Calculations with PBEsol in GPAW are used to find the pressure at which the volume per atom of CaY2CrO6 (R-3) equals 11.5 Å³ within 0.1 Å³. Only the settings 0, 4, 8 and 12 GPa are available for calculation, and no values in between can be run.

The first run, at 0 GPa, gives 12.4 Å³. It is known that pressure lowers the volume per atom. Because the current value is too high, the next run used 8 GPa and obtained 11.7 Å³. By a straight line through the last two runs, the target lies at about 10.3 GPa. Taking the nearest setting, 12 GPa, the result is 11.4 Å³. Since the result is within the tolerance, the search ends.

Each run mentioned above appears in the table below, listed in the order it was made.

```
pressure (GPa),volume per atom (Å³)
0,12.4
8,11.7
12,11.4
```